Goal: which of 13 crystals that contain hafnium has a band gap of 2.265 eV, within 0.200 eV? Band gap calculated one candidate at a time, with optB86b-vdW in VASP. Structures were relaxed beforehand with a different method, PBE. Candidates and their mean atomic mass, known in advance:

```json
[
  {"candidate": "HfPb4O6 (R-3c)", "mean atomic mass (u)": 100.30},
  {"candidate": "ZrHfNbN3 (P-3m1)", "mean atomic mass (u)": 67.44},
  {"candidate": "HfZn2SiO6 (R3)", "mean atomic mass (u)": 43.33},
  {"candidate": "ZrHf7C8 (C2/m)", "mean atomic mass (u)": 89.80},
  {"candidate": "HfTiSi2Ge2 (C2)", "mean atomic mass (u)": 71.30},
  {"candidate": "HfSiO4 (Pmc2_1)", "mean atomic mass (u)": 45.10},
  {"candidate": "HfZn2GeO6 (R3)", "mean atomic mass (u)": 47.79},
  {"candidate": "ZrHfSi2O8 (I-4m2)", "mean atomic mass (u)": 37.82},
  {"candidate": "Li2HfWO6 (R3)", "mean atomic mass (u)": 47.22},
  {"candidate": "HfSnS4 (Imma)", "mean atomic mass (u)": 70.91},
  {"candidate": "ZrHfSi2O8 (Cmmm)", "mean atomic mass (u)": 37.82},
  {"candidate": "ZrHf2Si4SnO16 (Immm)", "mean atomic mass (u)": 38.97},
  {"candidate": "HfTiN2 (P3m1)", "mean atomic mass (u)": 63.59}
]
```

We pick using a trend seen before in crystals that contain hafnium. Those with a higher mean atomic mass mostly have a smaller band gap. The trend is not assumed beyond crystals that contain hafnium. Started with ZrHfNbN3. Got 0.000 eV. This is below the target, so a crystal with a lower mean atomic mass is next: ZrHf2Si4SnO16, with 38.97 u. It gives 2.157 eV. That matches the target of 2.265 eV. This is the crystal we looked for.